Below, 15 crystals of four elements are examined one at a time until one has a maximum zone-centre phonon frequency without LO shift within 20.00 cm⁻¹ of 159.94 cm⁻¹. Each maximum zone-centre phonon frequency without LO shift is calculated with SevenNet-0 in SevenNet. Before the search, we already know the mean atomic mass of each candidate, as listed below.

| candidate | mean atomic mass (u) |
|---|---|
| LaIn2SiGe (I4mm) | 93.9 |
| NiRuSiGe (Pm) | 65.1 |
| HfCd2SnO6 (R3) | 61.8 |
| CrW3C2N2 (Fmm2) | 81.9 |
| MnFeNiPd (P4mm) | 69.0 |
| Zr2TiPb3O9 (Amm2) | 66.4 |
| Ga4NiCu4Au (P4mm) | 78.9 |
| Ca2CeWS6 (P4/mmm) | 59.6 |
| ScGaAu2Se4 (P-3m1) | 103.1 |
| WGe2SnO8 (P2/m) | 48.0 |
| TiSn2BiO6 (Fm-3m) | 59.0 |
| SrTi3Pb2O9 (Amm2) | 52.6 |
| PdPtSbI (P3m1) | 137.5 |
| Cs2LiLaF6 (Fm-3m) | 52.6 |
| ScGaCu2O4 (Imm2) | 38.2 |

In earlier results for crystals of four elements, the maximum zone-centre phonon frequency without LO shift was mostly lower when the mean atomic mass was higher. The next candidate is chosen with this in mind.

1. The first candidate is NiRuSiGe, whose maximum zone-centre phonon frequency without LO shift comes out at 345.03 cm⁻¹.
2. Since the result exceeds the target, the next choice is CrW3C2N2, whose mean atomic mass of 81.9 u is higher. It yields 588.03 cm⁻¹.
3. With CrW3C2N2 the value moved the wrong way, despite its mean atomic mass. Other factors matter too, and the search goes on. Since the result exceeds the target, the next choice is ScGaAu2Se4, whose mean atomic mass of 103.1 u is higher. It yields 251.35 cm⁻¹.
4. The value is too high, which points to a higher mean atomic mass. The next choice, PdPtSbI at 137.5 u, yields 146.12 cm⁻¹.

This crystal is the one the search was for. It took four runs to find it.